The aim is to find, among 14 films that contain aluminium, one with a work function of 3.9 eV to within 0.1 eV. Candidates are calculated one after another using PBEsol in VASP.

Earlier calculations give the mean nearest-neighbour distance of each candidate, as listed below.

| candidate | crystal structure | film | mean nearest-neighbour distance (Å) |
|---|---|---|---|
| ScAlN2(11-20) | R-3m | 4.5 Å | 2.01 |
| ZrHfAl6(100) | I4mm | 6.0 Å | 2.82 |
| Al4CuPt(101) | P4/mmm | 6.7 Å | 2.46 |
| TiAl4W(010) | Amm2 | 3.8 Å | 2.65 |
| AlGa2As2N(100) | I-4m2 | 5.6 Å | 2.19 |
| Al6CoCu2Ag(11-20) | P3m1 | 4.1 Å | 2.44 |
| AlNiRu(001) | Cmcm | 5.7 Å | 2.50 |
| Al4RuOs(100) | C2/m | 16.7 Å | 2.58 |
| MgSc6Al3Cd2(110) | – | 7 Å, Cd at the surface | 2.95 |
| Al2FeIr(110) | Heusler | 8.3 Å | 2.51 |
| AlCu(110) | P4/mmm | 11.8 Å | 2.56 |
| Al3B2N5(001) | – | 10 Å, B at the surface | 1.78 |
| Al3CoNiPt(010) | Amm2 | 4.1 Å | 2.49 |
| AlSnBrN2(100) | I-4m2 | 7.4 Å | 2.00 |

Among films that contain aluminium, a larger mean nearest-neighbour distance has mostly gone with a smaller work function in earlier results. The choice of candidate follows this.

1. As a starting point, AlSnBrN2(100) is calculated, giving a work function of 5.3 eV.
2. This is too high, so a crystal with a larger mean nearest-neighbour distance comes next: AlNiRu(001), whose mean nearest-neighbour distance is 2.50 Å. It gives 4.7 eV.
3. A larger mean nearest-neighbour distance is needed after this high result, and ZrHfAl6(100), at 2.82 Å, is calculated next, giving 4.4 eV.
4. The value is above the target. Moving to a larger mean nearest-neighbour distance, the search turns to MgSc6Al3Cd2(110) (2.95 Å), which gives 4.0 eV.

In total four runs were needed to find the crystal that was looked for.